Target: a density of 7.962 g/cm³, within 0.200 g/cm³, among 12 crystals that contain tellurium. Candidates were calculated one by one with PBE+D3(BJ) in the unnamed plane-wave code. The mean atomic mass is already known for each candidate:

| candidate | structure | mean atomic mass (u) |
|---|---|---|
| Al3GaTe2Se2 | P3m1 | 70 |
| BiSbTe2S | R3m | 124 |
| ReTe2 | Pnma | 147 |
| TaSnTe2Se2 | Cm | 119 |
| HfPt2Te6 | C2/m | 148 |
| Hf2TeS3 | P3m1 | 97 |
| NaAlTe2 | Amm2 | 76 |
| NbW2MoTe8 | Pm | 131 |
| Bi6Sb2Te10SeS | P1 | 144 |
| MoTe2 | P2_1/m | 117 |
| Ga2TeSe | P3m1 | 87 |
| ScSbTeSe2 | R3m | 90 |

Among earlier results for crystals that contain tellurium, those with a higher mean atomic mass mostly have a higher density, which guides the choice here.

1. The search starts with ReTe2, giving 10.102 g/cm³.
2. The result is above the target, so we moved to MoTe2, whose mean atomic mass is lower at 117 u. It gives 8.004 g/cm³.

That identifies the crystal sought, and no further candidates are needed.